Searching crystals of space group I-4m2 for a wanted band gap

Among 12 crystals of space group I-4m2, I searched for one with a band gap of 0.58 eV, to within 0.09 eV, calculating candidates one by one with HSE06 in VASP 6.6.1. The crystal structures were relaxed beforehand with PBEsol, not with the method used here.

The mean atomic mass is already known for every candidate and is listed below.

| candidate | mean atomic mass (u) |
|---|---|
| TiGeO4 | 31 |
| Al2BAs3 | 48 |
| Ga2InSbN2 | 67 |
| Be2Cd3TeS4 | 61 |
| Al5As3P2 | 42 |
| Cd5TeS4 | 82 |
| AlIn2Sb2P | 89 |
| ZnHg2SeS2 | 102 |
| GeSb2S4 | 63 |
| Ga2InSb3 | 103 |
| Al2InAsP2 | 51 |
| Sc2GeTe4 | 96 |

Among crystals of space group I-4m2, a higher mean atomic mass has mostly gone with a smaller band gap in earlier results, so I let that guide which candidate to try.

My first calculation is for AlIn2Sb2P. The result is 0.96 eV.

The result is too high. Next is Sc2GeTe4, whose mean atomic mass is higher at 96 u, and it gives 0.72 eV.

Drawing a straight line through the two most recent results, the target corresponds to a mean atomic mass of roughly 100 u. Of the candidates left, ZnHg2SeS2 (102 u) is nearest, and its result is 0.85 eV.

With ZnHg2SeS2 the value went the wrong way, contrary to the rule of thumb. The mean atomic mass alone does not decide it, and I go on. To bring the value down I go to a higher mean atomic mass: Ga2InSb3 at 103 u gives 0.58 eV.

So this is the one, found after four runs.